Which of 12 crystals of space group R-3m has a minimum direct gap of 0.861 eV, within 0.100 eV? We calculate the minimum direct gap with WC in SIESTA, one candidate at a time. Before these calculations, all structures were relaxed with r2SCAN. The mean atomic mass of the candidates is already available and is listed here.

| candidate | mean atomic mass (u) |
|---|---|
| LaZnPO | 63 |
| K2MgC2O6 | 20 |
| CaLaPO | 56 |
| LaMgPO | 53 |
| K2SrC2O6 | 26 |
| K4HgP2 | 60 |
| LaCdPO | 75 |
| NaNbN2 | 36 |
| K2CaC2O6 | 22 |
| TiSn3S8 | 55 |
| NaCoO2 | 28 |
| InAgO2 | 64 |

Earlier results show that, for crystals of space group R-3m, the minimum direct gap is mostly smaller where the mean atomic mass is higher. This is the rule we use to pick candidates.

Starting with K2MgC2O6, we find a minimum direct gap of 3.995 eV. Too high. The next candidate should have a higher mean atomic mass, so we pick LaZnPO, with 63 u, and get 1.176 eV. Joining the last two results with a straight line points to a mean atomic mass of about 68 u. Among the remaining crystals, InAgO2 is closest with 64 u. It yields 0.930 eV. So this crystal is the one we were searching for, and we can stop here.